The question is at which biaxial strain in the (0001) plane the mean nearest-neighbour distance of LuB2 (P6/mmm) comes to 2.1107 Å, within 0.0010 Å. It was answered by calculations with PET-MAD-S 1.6 using UPET 0.3.1. Calculations can be performed only at the following settings: -1.5, -1, -0.5 and 0 %.

At −0.5 %, the first calculation yielded 2.1037 Å. The result up to this point was too low. This, together with the fact that stretching a crystal usually moves its atoms apart, led to 0 % being calculated next, and 2.1112 Å was obtained. With this, the target was reached to within the tolerance after two runs in total.